Crystals of space group Pm-3m: screening by volume per atom

Target: a volume per atom of 33.79 Å³ ± 0.70 Å³, sought among 11 crystals of space group Pm-3m. Each candidate is a separate PBE+D4 calculation in CP2K 2026.2.

Each candidate's mean atomic mass, known in advance, is as follows.

```json
[
  {"candidate": "Cs3RbH4", "mean atomic mass (u)": 61},
  {"candidate": "Rb3NaBr4", "mean atomic mass (u)": 75},
  {"candidate": "RbNa3Br4", "mean atomic mass (u)": 59},
  {"candidate": "Bi", "mean atomic mass (u)": 209},
  {"candidate": "S", "mean atomic mass (u)": 32},
  {"candidate": "CsRb3H4", "mean atomic mass (u)": 49},
  {"candidate": "Mg3ZnO4", "mean atomic mass (u)": 25},
  {"candidate": "Na3LiCl4", "mean atomic mass (u)": 27},
  {"candidate": "Ca3SbN", "mean atomic mass (u)": 51},
  {"candidate": "Lu4Bi3P", "mean atomic mass (u)": 170},
  {"candidate": "Ba3BiN", "mean atomic mass (u)": 127}
]
```

For crystals of space group Pm-3m, earlier results link a higher mean atomic mass to a larger volume per atom in most cases, so candidates were chosen with this in mind.

First candidate: Ca3SbN, 22.77 Å³. As the result falls short of the target, the next candidate has a higher mean atomic mass. Lu4Bi3P (170 u) yields 27.38 Å³. With the result too low, the next choice is Bi, which has a higher mean atomic mass (209 u). The calculation gives 33.80 Å³. This crystal meets the target within the tolerance, and the search finished after three runs.